### Adjustment of pressure toward a set mean nearest-neighbour distance for Ag2AuBi2 (Cmce)

The mean nearest-neighbour distance of Ag2AuBi2 (Cmce) was to be brought to 2.9142 Å, within 0.0020 Å, by choosing the pressure. Each run used r2SCAN in VASP. Runs were possible only at 0, 0.5, 1 and 2 GPa.

The first run, at 2 GPa, gave 2.8967 Å. The value so far was too low. Since pressure usually brings the atoms closer together, the next run used 0.5 GPa, which gave 2.9192 Å.

A linear estimate from the last two runs put the target near 0.83 GPa. The run at 1 GPa, the closest setting available, gave 2.9114 Å. The target, 2.9142 Å, was bracketed by 0.5 GPa and 1 GPa but not reached within the tolerance by either. Of the two, 1 GPa was closer and gave 2.9114 Å. On a straight line between the results, the target fell at about 0.82 GPa.

The table below records every run from this study in the order it was carried out.

| pressure (GPa) | mean nearest-neighbour distance (Å) |
|---|---|
| 2 | 2.8967 |
| 0.5 | 2.9192 |
| 1 | 2.9114 |